## Which share of Sn replaced by Zr gives BaSnO3 (cubic perovskite) the mean nearest-neighbour distance we want

So for BaSnO3 (cubic perovskite), we're looking for the share of Sn replaced by Zr where the mean nearest-neighbour distance comes out at 2.248 Å, within 0.002 Å. The runs are PBEsol, done in GPAW. We can't pick any setting we like. We can run at 0, 33.3, 66.7 and 100 %, and only there.

First run: 33.3 %. Result: 2.235 Å.
The value is too low. To see which way it moves, we need a second run. At 66.7 % it's 2.248 Å.
Close enough to 2.248 Å. We can stop.